# Finding a crystal with a wanted heat capacity at 300 K among crystals of four elements

In this example, the question is which of 12 crystals of four elements has a heat capacity at 300 K of 24.10 J/(K·mol of atoms), within 0.10 J/(K·mol of atoms). We calculate the heat capacity at 300 K for one candidate at a time, using PBEsol in VASP.

Here is the volume per atom of every candidate, taken from earlier calculations:

```
candidate,structure,volume per atom (Å³)
ZrNiRuSi2,I-4m2,14.29
ZnCdSeS,R3m,23.50
ZnCu2GeTe4,I-42m,26.64
Al2GaSbAs2,I-4m2,24.91
Cs2HgSnTe4,I-42m,38.07
Ga3SbAsP,Cm,23.53
In2CuAgTe4,I-4,31.26
CaMgGe2O6,R-3,12.28
Al2InAsP2,P3m1,22.82
K3NaMg4Sb4,I4mm,30.37
Cs2NaYF6,Fm-3m,18.20
ZnCdHgTe3,P3m1,32.19
```

Earlier results for crystals of four elements show that those with a larger volume per atom mostly have a higher heat capacity at 300 K. We can use this to guide the choice. Starting with In2CuAgTe4, the calculation yields 24.36 J/(K·mol of atoms). Because the result is too high, we choose K3NaMg4Sb4, whose volume per atom of 30.37 Å³ is smaller. Its result is 24.52 J/(K·mol of atoms). This time the rule of thumb did not hold: K3NaMg4Sb4 took us further from the target. Clearly the volume per atom is not the only factor, so we go on. Because the result is too high, we choose ZnCu2GeTe4, whose volume per atom of 26.64 Å³ is smaller. Its result is 24.15 J/(K·mol of atoms). Here we have found the crystal we wanted, after three runs.